There are 12 films with (11-20) faces that contain arsenic to choose from, and the one wanted has an ionisation energy of 4.954 eV, to within 0.020 eV. Its ionisation energy is found by calculations with PBEsol in VASP 6.6.1, done for one candidate after another. Earlier calculations give the mean nearest-neighbour distance for every candidate, as shown in the following table.

| candidate | crystal structure | film | mean nearest-neighbour distance (Å) |
|---|---|---|---|
| Al2Ga2InAs5(11-20) | R3m | 4.1 Å | 2.4208 |
| GaIn4As3P2(11-20) | R3m | 4.2 Å | 2.4838 |
| GaInAsP(11-20) | R3m | 4.1 Å | 2.3847 |
| AlIn2SbAs2(11-20) | P3m1 | 8.7 Å | 2.5716 |
| Al2InAsP2(11-20) | P3m1 | 4.0 Å | 2.3575 |
| MgCdAsCl(11-20) | P3m1 | 6.6 Å | 2.4884 |
| ZnSiSbAs(11-20) | – | 8 Å, As at the surface | 2.3976 |
| Al5Sb3As2(11-20) | – | 11 Å, As at the surface | 2.5321 |
| Ga3In2As5(11-20) | R3m | 6.2 Å | 2.4991 |
| In3Sb2As(11-20) | P3m1 | 6.8 Å | 2.7296 |
| ZnCdAsI(11-20) | R3m | 6.6 Å | 2.4892 |
| GaTlAsP(11-20) | R3m | 6.2 Å | 2.4213 |

Among films with (11-20) faces that contain arsenic, the ionisation energy has mostly been found to decrease as the mean nearest-neighbour distance becomes larger in earlier results, so this helped decide which candidate to try next.

1. The first calculation is for MgCdAsCl(11-20) and gives 5.070 eV.
2. The result lies above the target, so Al5Sb3As2(11-20) is tried next, as its mean nearest-neighbour distance is larger (2.5321 Å). It gives 5.235 eV.
3. Here the rule of thumb fails, because the result for Al5Sb3As2(11-20) moved away from the target. The mean nearest-neighbour distance alone does not decide the outcome, so the search continues. Since the result is above the target, a crystal with a larger mean nearest-neighbour distance is chosen next. This is AlIn2SbAs2(11-20), whose mean nearest-neighbour distance is 2.5716 Å, and it gives 4.941 eV.

This result is close enough to the target of 4.954 eV, so the search ends with this crystal after three runs.